Pressure needed for a target minimum direct gap in AlP (zinc blende)

The question is which pressure brings the minimum direct gap of AlP (zinc blende) to 4.195 eV, within 0.030 eV. It is answered with G0W0@LDA in ABINIT 10.8.3. Before these calculations, all structures had been relaxed with PBEsol. Values are available at 0, 2, 4, 6 and 8 GPa. Other settings have no entries.

Run 1 is at 6 GPa. The result is 4.562 eV.

The result is above the target. A second run at 2 GPa shows the direction. It gives 4.204 eV. This matches the target of 4.195 eV within the tolerance. The search stops after two runs.